The search concerned 10 crystals that contain tin. An elastic constant C11 of 176.60 GPa, with a tolerance of 8.00 GPa, was to be found, and the candidates were calculated one at a time at the SevenNet-0 level with SevenNet.

For each candidate, the mean nearest-neighbour distance was determined in earlier calculations. These values are listed in the following table.

```
candidate          mean nearest-neighbour distance (Å)
Li2SnF6 (P-31m)                                   2.02
Si5Sn2C (P-42m)                                   2.16
ZnCdGeSnO6 (R3)                                   1.95
BaTi2SnO6 (Fm-3m)                                 2.16
Li6In5Sn (P3m1)                                   2.98
Zr2SiSnO8 (I-4m2)                                 1.86
SnPb2Se3 (P-3m1)                                  3.08
LaNbSn2O6 (R-3)                                   2.15
V6SnPb (Pm-3)                                     2.55
Sc2SnPbO6 (R3)                                    2.12
```

Among crystals that contain tin, a larger mean nearest-neighbour distance has mostly been found together with a lower elastic constant C11 in earlier results. The choice of the next candidate is guided by this. A first calculation for BaTi2SnO6 gave 270.51 GPa. A result above the target was obtained, so V6SnPb was selected, having a larger mean nearest-neighbour distance of 2.55 Å. The calculation gave 216.91 GPa. Drawing a straight line through the previous two results pointed to a mean nearest-neighbour distance of about 2.84 Å. Among those left, Li6In5Sn (2.98 Å) was closest. Its result was 41.59 GPa. The search was stopped after three runs. As follows from the results collected and the rule applied, the wanted crystal should have a mean nearest-neighbour distance between 2.55 Å and 2.98 Å. No candidate in this interval remains to be tried. Of the values obtained, 216.91 GPa for V6SnPb came closest to 176.60 GPa.